For SiO2 (P3_221), we look for the pressure at which the lattice parameter c comes to 5.0993 Å within 0.0200 Å. All runs use Vashishta and are done in LAMMPS. Runs can be done at 0, 4, 8 and 16 GPa, but not at any setting in between or beyond.

At 0 GPa, the first result is 5.3170 Å. The value we have is too high, and we know that pressure usually shortens the lattice parameters. That points us to 4 GPa. This run gives 5.1932 Å. From a straight line through the two latest results, the target should be reached at about 7.0 GPa. Running at 8 GPa, the nearest option, gives 5.1051 Å. This lies within the tolerance, and we stop here after three runs.